The aim of this experiment is to find the share of Mg replaced by Cd at which MgZnSe2 (P3m1) has a lattice parameter c of 6.6400 Å, with a tolerance of 0.0060 Å. The runs use LDA in the unnamed code. We can perform runs at 0, 33.3, 66.7 and 100 %, but at no other settings.

Starting at 33.3 %, the result is 6.6913 Å.
The result exceeds the target. With only one run the direction is unclear, so 0 % is tried as a second point and gives 6.6426 Å.
The result lies close enough to the target of 6.6400 Å, and the search stops after two runs.